### Cu2AuPd6Sn3 (Pmmm): density controlled by biaxial strain in the (010) plane

Question: at which biaxial strain in the (010) plane does the density of Cu2AuPd6Sn3 (Pmmm) reach 11.683 g/cm³, within 0.008 g/cm³? Calculations with r2SCAN in the unnamed plane-wave code answer it. Runs are possible only at the following settings: -2.25, -1.5, -0.75 and 0 %.

The search starts at 0 %, which gives 11.510 g/cm³. So far the value is too low, and stretching a crystal usually lowers its density. Hence the next run uses -0.75 %. Result: 11.560 g/cm³. A straight line through the last two runs reaches the target at about -2.59 %. The nearest available setting is -2.25 %, which gives 11.678 g/cm³. The result is close enough to 11.683 g/cm³, and the search is complete after three runs.